Here is how I found the biaxial strain in the (0001) plane at which Ti2TaW3 (P3m1) has a density of 14.086 g/cm³, to within 0.020 g/cm³. All runs were done with PBEsol in GPAW. Bear in mind that the calculations can be set up at -0.8, 0, +0.8 and +1.6 % and at no other settings.

My starting point was +0.8 %, and the result there was 14.211 g/cm³.

Since the value was too high and stretching a crystal usually lowers its density, the sensible next step was +1.6 %. It gave 14.089 g/cm³. Since this lies within the tolerance, the search was complete after two runs.